The question here is the pressure at which the density of states near the Fermi level of InCoNi (P6_3/mmc) comes to 1.091 states/eV per atom, within 0.010 states/eV per atom. It is answered by calculations with PBE in VASP 6.6.1. Calculations can be done at 0, 4, 8, 12 and 16 GPa and at no other setting.

Starting at 4 GPa, the result is 1.210 states/eV per atom.

The result exceeds the target, and a single run gives no direction. A second run at 8 GPa yields 1.155 states/eV per atom.

The last two runs, joined by a straight line, point to about 12.7 GPa. At 12 GPa, the nearest setting available, the result is 1.089 states/eV per atom.

The run at 12 GPa gives 1.089 states/eV per atom, which meets the target. The search took three runs.